At which strain along [1-100] under uniaxial stress does the minimum direct gap of MoSeS (P-6m2) reach 1.44 eV, within 0.01 eV? This is answered with HSE06@PBE calculations in GPAW. Before these calculations, all structures were relaxed with PBE+D3(BJ). The accessible settings are limited to -2.4, -1.6, -0.8 and 0 %, and no intermediate values can be run.

Starting at -0.8 %, the result is 1.40 eV.

A second run at -1.6 % is needed, as the value is too low and one point does not show the direction. It gives 1.44 eV.

This is within the tolerance of the target, and the search ends.